This search looks for a crystal with a density of states near the Fermi level of 0.762 states/eV per atom, within 0.030 states/eV per atom, among 12 crystals that contain rhenium. Each candidate is calculated separately with PBE as implemented in GPAW 26.7.0.

The following table lists the mean atomic mass, already known, for each candidate.

```
candidate           mean atomic mass (u)
Sr2ZnReO6 (Fm-3m)                  52.28
ReBC (P6_3mc)                      69.68
BaSrMgReO6 (F-43m)                 53.15
RePC (Pmm2)                        76.40
ReMo (P3m1)                       141.08
ReMo (Cmmm)                       141.08
V2RuRe (Heusler)                   97.29
GaNiPtRe (F-43m)                  127.43
YRu2ReSi2 (Cmmm)                   88.90
Re5As4 (I4/m)                     136.75
Y2Re4SiGeC2 (Amm2)                104.74
Re3P2S3 (P-62m)                    89.59
```

Within crystals that contain rhenium, earlier results associate a higher mean atomic mass mostly with a higher density of states near the Fermi level, which guides the choice. V2RuRe is calculated first. Its density of states near the Fermi level is 0.980 states/eV per atom. With the value too high, the next choice is RePC, whose mean atomic mass of 76.40 u is lower. The calculation gives 0.328 states/eV per atom. The last two results, taken on a straight line, reach the target at a mean atomic mass of approximately 90.31 u. The candidate closest to this value is Re3P2S3 (89.59 u), for which the result is 0.760 states/eV per atom. The result agrees with the target of 0.762 states/eV per atom within the tolerance, and this crystal is therefore the one that was sought.